Which of 11 crystals of space group Amm2 has a mean nearest-neighbour distance of 2.661 Å, within 0.050 Å? We calculate the mean nearest-neighbour distance one candidate at a time with PET-MAD-S 1.6 in UPET. The table below lists the mean atomic mass of each candidate, which is already known.

\begin{tabular}{lr}
\hline
candidate & mean atomic mass (u) \\
\hline
LiBC5 & 11 \\
TaNb4C3N2 & 62 \\
WMoSi3Ge & 73 \\
TiPN3 & 24 \\
Al3In3Sb2AsP3 & 70 \\
TiTaAl2 & 71 \\
Ba3Mg2Zr3Sb10 & 108 \\
Al3GaSb4 & 80 \\
La3Ga2InPt3 & 140 \\
GaIn3As3P & 84 \\
Ga3InSb3As & 96 \\
\hline
\end{tabular}

Among crystals of space group Amm2, a higher mean atomic mass has mostly gone with a larger mean nearest-neighbour distance in earlier results, and the search uses this as a guide.

First up is Ba3Mg2Zr3Sb10: 2.992 Å. Too high. Moving to a lower mean atomic mass, we try Al3GaSb4 (80 u) and get 2.672 Å. With this result, the crystal that was looked for is found after two runs.